The task is to find, among 9 crystals of space group P-62m, one with a maximum atomic spin moment of 2.48 μB, within 0.09 μB. Candidates are calculated one by one with PBEsol in Quantum ESPRESSO 7.5. We start from earlier calculations of the density of states near the Fermi level. The table gives it for every candidate.

\begin{tabular}{lr}
\hline
candidate & DOS within 0.2 eV of the Fermi level (states/eV per atom) \\
\hline
MnCoP & 0.59 \\
MnFeAs & 0.56 \\
CrNiSb & 0.45 \\
V3Sb2Se3 & 0.77 \\
TaMnSi & 0.60 \\
Mn2P & 0.87 \\
Fe2P & 1.10 \\
MnRuAs & 0.49 \\
ScV3As5 & 0.81 \\
\hline
\end{tabular}

Among crystals of space group P-62m, those with a higher density of states near the Fermi level mostly have a smaller maximum atomic spin moment. We use this trend to choose the next candidate. The first candidate is CrNiSb. Its maximum atomic spin moment comes out at 3.04 μB. Too high. Next comes MnFeAs, whose density of states near the Fermi level is higher at 0.56 states/eV per atom. Its result is 2.90 μB. By a linear estimate, the target corresponds to a density of states near the Fermi level of about 0.89 states/eV per atom. Among those left, Mn2P (0.87 states/eV per atom) is closest. The calculation gives 2.43 μB. The result matches the target within the tolerance. The search ends with this crystal after three runs.